The task is to find which of 11 crystals of space group R-3m has a volume per atom of 10.26 Å³, within 0.70 Å³. The volume per atom is calculated for one candidate at a time with PBE in VASP.

The mean atomic mass is already known for every candidate and is listed below.

```
candidate   mean atomic mass (u)
Ti2Nb4Fe7                  66.02
NaYbTe2                   112.81
Ti2CO                      30.94
Al2Cu3Ag3                  71.03
LaCuO2                     58.61
Mg2SbBr                    62.57
La4Ni3B6                   61.28
Rb2CdSe2O6                 48.84
Sb3As                     110.05
Tb2Fe17C3                  59.24
HgPb                      203.89
```

Previous results for crystals of space group R-3m point to a common tendency, namely that a higher mean atomic mass mostly accompanies a larger volume per atom. This informs the choice.

First, HgPb was calculated, giving 29.02 Å³. As the value is too high, the search moved to a lower mean atomic mass, choosing Al2Cu3Ag3 (71.03 u). The calculation gave 15.04 Å³. The result exceeds the target. The next candidate is therefore Rb2CdSe2O6, whose mean atomic mass is lower at 48.84 u. Its result was 18.16 Å³. The result for Rb2CdSe2O6 moved away from the target, contrary to the rule of thumb. The mean atomic mass is evidently not the sole factor. The search continues. As the value is too high, the search moved to a lower mean atomic mass, choosing Ti2CO (30.94 u). The calculation gave 10.13 Å³. This identifies the crystal in question, and no further candidates were examined.